# The maximum zone-centre phonon frequency without LO shift of crystals of space group R-3m that contain ruthenium and the search for a target value

Which of 9 crystals of space group R-3m that contain ruthenium has a maximum zone-centre phonon frequency without LO shift of 264 cm⁻¹, within 10 cm⁻¹? To answer this, we run PBEsol calculations in the unnamed plane-wave code, one candidate at a time. The table below lists the volume per atom for each candidate, taken from earlier calculations.

```
candidate   volume per atom (Å³)
RuMo                       14.36
NiRu                       12.03
TiNbAl2Ru4                 14.02
NaRuO2                     10.56
AgRu                       14.83
TiTaAl2Ru4                 14.03
Pt3Ru2                     14.37
PdRuO2                     11.15
RhRu                       13.41
```

Earlier results show a trend for crystals of space group R-3m that contain ruthenium. When their volume per atom is larger, their maximum zone-centre phonon frequency without LO shift is mostly lower, so I let this guide the choice.

Our first calculation treats AgRu and gives a maximum zone-centre phonon frequency without LO shift of 229 cm⁻¹. The value falls short of the target. We therefore try Pt3Ru2, which has a smaller volume per atom of 14.37 Å³, and obtain 270 cm⁻¹. That is close enough to 264 cm⁻¹, and the search ends with this crystal.